The question was which of 9 crystals of space group Imm2 had a minimum direct gap of 1.131 eV, within 0.060 eV. The minimum direct gap was calculated for one candidate at a time with SCAN+rVV10 in VASP. The mean nearest-neighbour distance of each candidate was already known from earlier calculations and is listed below.

```
candidate  mean nearest-neighbour distance (Å)
Cd2HgTe3                                2.8062
Al2GaSb3                                2.6538
Cd2HgSeS2                               2.5524
ZnCd2SeS2                               2.4093
Al2GaAs3                                2.4505
MgCd2SeS2                               2.4840
Al2GaN3                                 1.8921
ZnCd2Te3                                2.6928
Al2GaP3                                 2.3600
```

Earlier results for crystals of space group Imm2 showed that those with a larger mean nearest-neighbour distance mostly had a smaller minimum direct gap, and this guided the choice of candidates. The search began with ZnCd2SeS2, which gave 1.499 eV. The result was too high. A candidate with a larger mean nearest-neighbour distance was therefore chosen, MgCd2SeS2 at 2.4840 Å, and it gave 2.013 eV. For MgCd2SeS2 the result went the wrong way, which showed that the mean nearest-neighbour distance alone did not determine the outcome. The search was nevertheless continued. As the result lay above the target, ZnCd2Te3 was taken next for its larger mean nearest-neighbour distance of 2.6928 Å, and it gave 1.105 eV. It was thus the crystal the search had aimed at, and no further candidates were examined.